The task is to find the biaxial strain in the (001) plane that gives BaSrHfTiO6 (P4/nmm) a volume per atom of 12.91 Å³. The result may differ from the target by 0.02 Å³. Each run uses PBEsol in VASP. The available settings are limited to -2.25, -1.5, -0.75 and 0 %.

The first run is at 0 %. It gives 13.20 Å³. The current value is too high. From physics, stretching a crystal usually gives it more volume. The search therefore moves to -0.75 %. This run gives 13.05 Å³. The last two runs define a straight line. That line meets the target at about -1.45 %. The next run is at the nearest available setting, -1.5 %, and gives 12.91 Å³. The result lies within the tolerance. The search took three runs in total.